### Tuning the density of Ge2Sn2Se3S (R-3m) by biaxial strain in the (0001) plane

This search looks for the biaxial strain in the (0001) plane at which Ge2Sn2Se3S (R-3m) has a density of 5.71 g/cm³, within 0.01 g/cm³. Each run uses PBEsol in VASP 6.6.1. Runs are available only at 0, +0.8, +1.6 and +2.4 %.

Run one is at 0 % and gives 5.85 g/cm³. So far the result is too high. Because stretching a crystal usually lowers its density, the search moved to +1.6 %. That run gave 5.75 g/cm³. A straight line through the last two results meets the target near +2.24 %. The run at +2.4 % gives 5.71 g/cm³. The target of 5.71 g/cm³ is reached within the tolerance. The search ends here after three runs.